We look for the biaxial strain in the (11-20) plane that brings the in-plane stress of TiCo6Ge6 (P6/mmm) to -7.748 GPa, allowing a deviation of 0.700 GPa. The runs are PBE calculations carried out in CP2K 2026.2. Here the available settings are -2, -1, +1 and +2 %, and results exist for no others.

We begin at +2 % and obtain 6.533 GPa. We know that more stretching needs more tensile stress. With the value so far too high, this tells us to continue with -1 %, and that run yields -3.784 GPa. A linear estimate based on the last two runs gives about -2.2 %. The nearest possible setting, -2 %, yields -7.896 GPa. This meets the target of -7.748 GPa within the tolerance, which ends the search.